# Which of the crystals of space group Pnma has the wanted net spin moment per atom outside the frozen 4f shells

The question was which of 15 crystals of space group Pnma reaches a net spin moment per atom outside the frozen 4f shells of 1.55 μB within 0.10 μB, and we answered it by calculating one candidate at a time with PBE+U in VASP. Earlier calculations give the volume per atom of each candidate, listed below.

```
candidate  volume per atom (Å³)
PrVO3                     12.47
PrGdIn                    31.07
NdEuMgP3                  23.59
PrGdReB2                  19.78
DyNiO3                    10.94
HoNiO3                    10.86
EuEr2S4                   24.07
Gd2TmRu                   26.97
Gd2DyPt                   28.49
PrFeO3                    12.33
Eu2ErRh                   31.42
TbCoO3                    10.55
SmFeO3                    11.96
NdMnO3                    12.45
ErNiO3                    10.77
```

For crystals of space group Pnma, earlier results show a larger net spin moment per atom outside the frozen 4f shells mostly where the volume per atom is larger, so this trend guides the search.

1. For Gd2DyPt, the first candidate, the net spin moment per atom outside the frozen 4f shells is 3.80 μB.
2. The value is above the target, and the next candidate therefore has a smaller volume per atom. For PrVO3, with 12.47 Å³, the result is 0.00 μB.
3. A linear estimate from the last two results points to a volume per atom of about 19.00 Å³. Among those left, PrGdReB2 (19.78 Å³) is closest, with a result of 1.48 μB.

The target, 1.55 μB, is thus matched within the tolerance, and the search ends with this crystal after three runs.